Screening of crystals that contain arsenic by maximum zone-centre phonon frequency without LO shift

Calculations with LDA in SIESTA 5.4.2 were made, one candidate at a time, to find which of 13 crystals that contain arsenic had a maximum zone-centre phonon frequency without LO shift of 325 cm⁻¹ within 6 cm⁻¹.

For each candidate the volume per atom was known from earlier calculations, as listed in the following table.

| candidate | structure | volume per atom (Å³) |
|---|---|---|
| Ca2MgAsN | P4/mmm | 18.36 |
| GaSbAs2 | R3m | 27.34 |
| Li2AuAsS4 | P-42m | 19.82 |
| Y2Mg3As4 | P-43m | 27.87 |
| In3AsP2 | I-4m2 | 26.01 |
| AlGaSbAs | P3m1 | 25.36 |
| AlGa2As3 | I-4m2 | 22.47 |
| Al2AsP | R3m | 21.43 |
| In2AsP | P-4m2 | 26.45 |
| In5Sb2As2P | R3m | 29.66 |
| Mg3As2 | Pn-3m | 23.09 |
| In2AsP | R3m | 26.44 |
| CsZn4Bi2As | P4/mmm | 25.28 |

For crystals that contain arsenic, a larger volume per atom had mostly gone with a lower maximum zone-centre phonon frequency without LO shift in earlier results, and this was used to decide which candidate to try. For Ca2MgAsN, the first candidate, the maximum zone-centre phonon frequency without LO shift came out as 571 cm⁻¹. The result was too high. Next came GaSbAs2, with a larger volume per atom of 27.34 Å³, which gave 276 cm⁻¹. A straight line through the last two results put the target at a volume per atom of about 25.85 Å³. Of the candidates left, In3AsP2 came nearest, at 26.01 Å³, and gave 324 cm⁻¹. This one fell within the tolerance and was taken as the result of the search for 325 cm⁻¹.